For GaP (zinc blende), we seek the share of P replaced by N giving a shear modulus of 107.9 GPa, with a tolerance of 3.0 GPa, from PBEsol calculations carried out in VASP 6.6.1. Calculations are available only at 0, 25, 50, 75 and 100 %.

The calculation at 0 %, the starting point, gives 53.5 GPa.

Starting from an extreme setting, the first run fell short of the target. With one side of the range excluded, 50 % was chosen next and gave 66.5 GPa.

The last step moved in the right direction but not far enough, so the next run is at 75 %, further on. It gives 81.7 GPa.

We continue in the same direction to 100 %, since the previous step did not go far enough. This gives 106.4 GPa.

This value falls within the tolerance, and no further runs are needed.

The following table summarizes all runs in the order in which they were carried out.

| share replaced (%) | shear modulus (GPa) |
|---|---|
| 0 | 53.5 |
| 50 | 66.5 |
| 75 | 81.7 |
| 100 | 106.4 |